We searched 14 crystals of space group R-3m for a formation energy of -3.128 eV/atom (within 0.100 eV/atom). The formation energy of each candidate was computed in turn with PBE+U in VASP.

The mean atomic mass is already known for every candidate and is listed below.

| candidate | mean atomic mass (u) |
|---|---|
| SmGd2Rh9 | 115.92 |
| Cs4Fe3HgF12 | 56.39 |
| Gd4ZrAl9In6 | 82.60 |
| Pm4GdAl15 | 57.10 |
| Cs2LiCr3F12 | 36.48 |
| LiCr3Ag4O8 | 45.15 |
| Rb2VTe3O12 | 44.26 |
| GdZn2Al | 78.75 |
| Li3ZnNi4O8 | 28.06 |
| GdCd2Co9 | 76.04 |
| SmEuZn2Co5 | 80.86 |
| Ba3Mn2IrO9 | 57.21 |
| Cr3Ag2SbO8 | 44.39 |
| Li5CrF8 | 17.05 |

For crystals of space group R-3m, earlier results indicate that the formation energy is mostly higher where the mean atomic mass is higher. We rely on this when choosing candidates.

First in line is Cr3Ag2SbO8. Its formation energy is -1.771 eV/atom.

The value lies above the target, so we move to Li5CrF8, whose lower mean atomic mass of 17.05 u should help. It gives -3.172 eV/atom.

That result lies within the tolerance, which makes this crystal the one sought. The search took two runs in total.